Among 16 crystals that contain selenium, we are looking for an effective hole mass of 0.494 mₑ, within 0.010 mₑ, calculating one candidate after another with PBE+D3 in SIESTA. We already have the minimum direct gap for all candidates from earlier work, as follows.

| candidate | structure | minimum direct gap (eV) |
|---|---|---|
| Al8Te3Se3S2 | Pm | 1.028 |
| MgZn4Se5 | R3m | 1.536 |
| MgZnSe2 | R3m | 1.799 |
| Zn6TeSeS4 | R3 | 1.573 |
| Ga8Te3Se3S2 | Pm | 0.496 |
| Cd5HgSe4S2 | P3m1 | 0.401 |
| Cd3HgSeS3 | Pm | 0.582 |
| Ga2SeS | P6_3mc | 1.009 |
| MgCd5Se4S2 | P3m1 | 1.018 |
| ZnCd5Se4S2 | P3m1 | 0.847 |
| Al2SeS | P-6m2 | 2.379 |
| Mg4TeSe3 | P-43m | 2.346 |
| Ga7InSe4S4 | Cm | 0.936 |
| Mg5Te4Se | R3m | 2.118 |
| Ga4TeSeS2 | P3m1 | 0.397 |
| Ga2In2Se3S | Cm | 0.435 |

Earlier results for crystals that contain selenium show that those with a larger minimum direct gap mostly have a larger effective hole mass. We use this to guide the choice.

We began with MgZnSe2, whose effective hole mass comes out at 0.336 mₑ.

Too low. Going to a larger minimum direct gap, we tried Al2SeS (2.379 eV) and got 0.546 mₑ.

From the last two points, a straight line suggests a minimum direct gap of about 2.235 eV. We picked Mg4TeSe3, the closest remaining candidate at 2.346 eV, and got 0.499 mₑ.

This meets the target: Mg4TeSe3 comes out at 0.499 mₑ, after three runs.